## Screening crystals of space group P-6m2 for a target transverse speed of sound

Calculations with PET-OMat-S in UPET 0.3.1 are used to identify which of 15 crystals of space group P-6m2 has a transverse speed of sound of 2.46 km/s, within 0.08 km/s. The candidates are treated one at a time.

Values of the mean nearest-neighbour distance, known from earlier calculations, are tabulated below for all candidates.

\begin{tabular}{lr}
\hline
candidate & mean nearest-neighbour distance (Å) \\
\hline
Hf2W3N5 & 2.198 \\
Ca3SeS2 & 2.882 \\
VW2N3 & 2.149 \\
TiCo6Si5Ge & 2.364 \\
Nb5C2N3 & 2.254 \\
Ta4WN5 & 2.219 \\
Nb3MoN4 & 2.217 \\
MnFe2Co & 2.409 \\
TiTa2CN2 & 2.214 \\
Co2AgPd & 2.642 \\
Al3Cu12Sn & 2.584 \\
CoCuAg2 & 2.748 \\
NbCrAlC & 2.241 \\
NbCo6W & 2.500 \\
Co2NiIr & 2.504 \\
\hline
\end{tabular}

Among crystals of space group P-6m2, a larger mean nearest-neighbour distance has mostly gone with a lower transverse speed of sound in earlier results, and the search makes use of this.

For Ta4WN5, the first candidate, the calculated transverse speed of sound is 3.69 km/s.

This is too high, so a crystal with a larger mean nearest-neighbour distance is taken next: Co2NiIr, whose mean nearest-neighbour distance is 2.504 Å. It gives 2.87 km/s.

A straight line through the last two results puts the target at a mean nearest-neighbour distance of about 2.647 Å. Co2AgPd comes nearest among those left, at 2.642 Å. It gives 2.37 km/s.

A straight line through the last two results puts the target at a mean nearest-neighbour distance of about 2.617 Å. Of those left, Al3Cu12Sn comes nearest (2.584 Å), and it gives 2.44 km/s.

This crystal is therefore the one sought, and the search ends.